A target minimum direct gap and where to find it among crystals that contain magnesium

The goal is a minimum direct gap of 2.49 eV, within 0.20 eV, found among 13 crystals that contain magnesium. The minimum direct gap of each candidate is calculated in turn with HSE06@PBE in GPAW 26.7.0. The geometries used here had been relaxed with r2SCAN first.

The candidates and their known mean atomic mass are as follows.

```
candidate,structure,mean atomic mass (u)
MgCd3S4,Pm,61
MgZnO2,R3m,30
MgSiP2O8,Amm2,20
Ba2MgB2O6,R-3m,38
LiMgAs,half-Heusler,35
Mg2PBr,P-6m2,40
Ca8MgCdSe10,P3m1,62
Mg3ZnO4,P-6m2,25
MgCd2Te2Se,Cm,97
MgZnS2,Cm,38
Mg3Si2Ge2SnN8,P1,32
Mg2HfGeO6,Cc,40
MgHg3S4,Pm,94
```

We can use a trend seen before in crystals that contain magnesium: a higher mean atomic mass mostly comes with a smaller minimum direct gap. It points to the next candidate.

The first candidate is Ca8MgCdSe10. Its minimum direct gap comes out at 1.99 eV. The result is too low. We move to Mg2PBr, whose mean atomic mass is lower at 40 u, and get 1.62 eV. With Mg2PBr the result moved further from the target, so the mean atomic mass is only a rough guide. We continue. Since the result is too low, we turn to Mg3ZnO4, which has a lower mean atomic mass (25 u). It gives 4.48 eV. The linear estimate is a mean atomic mass of about 35 u. LiMgAs, whose mean atomic mass is 35 u, comes nearest and gives 2.48 eV. That matches 2.49 eV within the tolerance, so this is our crystal.